The question here is which of 12 films that contain antimony has an ionisation energy of 5.158 eV, within 0.040 eV. The ionisation energy is calculated one candidate at a time with PBE in VASP. For each candidate, the band gap is already known from previous calculations. The values are:

\begin{tabular}{lrrr}
\hline
candidate & crystal structure & film & band gap (eV) \\
\hline
In5Sb3As2(100) & I-4m2 & 9.2 Å & 0.564 \\
Zr2Rh2BiSb(11-20) & R3m & 4.5 Å & 0.313 \\
GaSb(110) & zinc blende & 4.4 Å & 0.909 \\
In3SbAs2(100) & Imm2 & 4.5 Å & 1.304 \\
Ga5SbP4(100) & Imm2 & 8.0 Å & 1.170 \\
BaCd2Sb2(10-11) & P-3m1 & 11.2 Å & 0.461 \\
Al3Ga2Sb3As2(010) & Cm & 4.3 Å & 1.481 \\
NaSbSeS(11-20) & R3m & 6.1 Å & 0.730 \\
Lu2Sc2BiSb2P(11-20) & – & 9 Å, P at the surface & 0.170 \\
AlGaIn3Sb3N2(010) & Cm & 4.0 Å & 1.475 \\
Ga2InSb2P(11-20) & P3m1 & 8.7 Å & 0.857 \\
Al4GaSb5(11-20) & R3m & 8.8 Å & 0.750 \\
\hline
\end{tabular}

The choice of candidates is guided by earlier results for films that contain antimony, in which a larger band gap mostly came with a higher ionisation energy.

The first candidate is NaSbSeS(11-20), and its ionisation energy comes out as 4.731 eV. The result lies below the target. We therefore move to a larger band gap and calculate In3SbAs2(100) (1.304 eV), which yields 4.994 eV. This is too low, so a crystal with a larger band gap is next: AlGaIn3Sb3N2(010), whose band gap is 1.475 eV. It gives 5.094 eV. To bring the value up, we go to a larger band gap. The candidate Al3Ga2Sb3As2(010), at 1.481 eV, gives 5.191 eV. This crystal is the one sought, and the search ends with four runs in total.